## The density of crystals of three elements compared with a target value

Which of 16 crystals of three elements has a density of 6.2 g/cm³, within 0.3 g/cm³? The density is calculated for one candidate at a time, with PBE in VASP.

For all candidates, the mean atomic mass is known beforehand. The values are listed below.

```
candidate,structure,mean atomic mass (u)
LaTiH3,Amm2,38.0
Sc2AgAu3,P6/mmm,131.4
Mg2Zn3O,P6/mmm,43.5
KLiBr2,R-3m,51.5
In3BiO3,R3m,85.9
Al3BiO3,Cm,48.3
Re2GeSe3,P4mm,113.7
Lu2Sc3N,P-6m2,83.1
LiNbBr2,P4/mmm,64.9
Nb4GaSe8,F-43m,82.5
LiSi2N2,I4/mmm,18.2
Zr3Al2Si2,P1,54.8
CaNdAu3,cubic perovskite,155.0
LiRhSb2,R-3m,88.3
TaRh3Si,Pm-3m,103.6
Mg2Ti2O3,C2,27.5
```

Among crystals of three elements, a higher mean atomic mass has mostly been found together with a higher density in earlier results, and the selection was guided accordingly.

The first candidate is In3BiO3, and its density comes out as 6.9 g/cm³.

With the result too high, Nb4GaSe8 is taken next, as its mean atomic mass of 82.5 u is lower. It gives 6.1 g/cm³.

The target of 6.2 g/cm³ is matched within the tolerance by this crystal, and the search was closed after two runs.